We determine the biaxial strain in its plane at which the film height of CdI2 (single layer) reaches 3.33 Å to within 0.01 Å, using SevenNet-0 calculations in SevenNet. The search is restricted to the discrete settings -3, -1.5, 0, +1.5 and +3 %.

The search begins at 0 %, where the value is 3.44 Å. The value so far is above the target. To establish the direction of change, a second run is made at -3 %, returning 3.56 Å. The last two runs, joined by a straight line, indicate a setting of about +2.7 %. The nearest available choice is +3 %, returning 3.33 Å. Agreement with 3.33 Å is thus achieved within the tolerance, concluding the search after three runs.